## Biaxial strain in the (001) plane needed for a given mean nearest-neighbour distance in In2Ge2O7 (Fd-3m)

Target: a mean nearest-neighbour distance of 1.9979 Å ± 0.0010 Å for In2Ge2O7 (Fd-3m). Setting varied: biaxial strain in the (001) plane. Method: CHGNet 0.3.0, run in the chgnet package. Only the settings 0, +1.2, +2.4 and +3.6 % are available for runs.

First run: 0 %, giving 1.9791 Å. The result so far is too low. As stretching a crystal usually moves its atoms apart, the search moves to +2.4 %, which yields 1.9976 Å. This matches the target of 1.9979 Å within the tolerance, so the search ends after two runs.